**A survey of crystals of four elements in search of a wanted minimum direct gap**

To find a crystal among 12 crystals of four elements whose minimum direct gap is 0.758 eV, within 0.100 eV, we run r2SCAN calculations in GPAW 26.7.0 for one candidate at a time.

The candidates and their known mean atomic mass are these:

\begin{tabular}{lrr}
\hline
candidate & structure & mean atomic mass (u) \\
\hline
Sr2ZrHfO6 & Fm-3m & 54.09 \\
LaAl2BiO6 & P-3m1 & 49.78 \\
Al2InAsP2 & I-4m2 & 50.94 \\
Sr2HfPbO6 & C2/m & 65.69 \\
HfZnTl2S4 & C2/m & 97.61 \\
KAuC2N2 & R-3 & 48.02 \\
Mg2Hg2SeS3 & P3m1 & 78.12 \\
Ba2ScNbO6 & P4/mmm & 50.85 \\
CaTiMoO6 & P312 & 31.10 \\
KSnI2Br & Amm2 & 98.30 \\
ZnCdHgSe3 & Cm & 102.55 \\
Si2GeSnO8 & Pm & 31.29 \\
\hline
\end{tabular}

The choice is guided by a trend seen in earlier results for crystals of four elements: a higher mean atomic mass mostly comes with a smaller minimum direct gap.

The search opens with Ba2ScNbO6, whose minimum direct gap is 1.073 eV. Being above the target, this points to a higher mean atomic mass, so we try Sr2ZrHfO6 at 54.09 u. It yields 4.104 eV. With Sr2ZrHfO6 the result moved away from the target, so the mean atomic mass does not account for everything. Since the result is too high, we move to ZnCdHgSe3, whose mean atomic mass of 102.55 u is higher. Its result is 0.596 eV. A linear estimate from the last two results suggests a mean atomic mass near 100.31 u. The closest remaining candidate is KSnI2Br, at 98.30 u, which yields 0.714 eV. This crystal is the one we were looking for, found after four runs.